Find, with PBEsol in Quantum ESPRESSO 7.5, the share of C replaced by Si that gives CN (Pnnm) a lattice parameter b of 6.2089 Å within 0.1000 Å. Runs can be made at 0, 25, 50, 75 and 100 % only.

The run at 75 % comes out at 6.7275 Å.
This is too high. To find the direction, a second run at 100 % gives 7.2349 Å.
The last two runs, joined by a straight line, point to about 49 %. At 50 %, the closest available, the result is 6.1531 Å.
This matches 6.2089 Å within the tolerance. The search ends after three runs.

The table lists every run above in order of execution.

```
share replaced (%)	b (Å)
75	6.7275
100	7.2349
50	6.1531
```